**A target density among crystals of space group P4/nmm**

We search 11 crystals of space group P4/nmm for a density of 2.0 g/cm³, with a tolerance of 0.2 g/cm³. Candidates are calculated one by one using r2SCAN in the unnamed code.

Below, the candidates are listed with their known mean atomic mass.

```
candidate   mean atomic mass (u)
ZrAg                       99.55
TiMo2N                     63.44
Ag2AuPdSn2                126.09
TiCd                       80.14
ZrNiGe2                    73.79
BaCdPF                     74.93
LaMgBN                     47.01
TaRuN                      98.68
TaSiP                      80.00
KMgP                       31.46
NbCr2WN2                   68.13
```

Among crystals of space group P4/nmm, a higher mean atomic mass has mostly gone with a higher density in earlier results. The search uses this to choose candidates.

The first candidate is Ag2AuPdSn2. Its density comes out as 10.8 g/cm³. The result exceeds the target. We pick a crystal with a lower mean atomic mass, LaMgBN at 47.01 u, and obtain 4.9 g/cm³. Since the value is above the target, the next choice is KMgP, whose mean atomic mass is lower at 31.46 u. The result is 2.1 g/cm³. This is the crystal the search was looking for.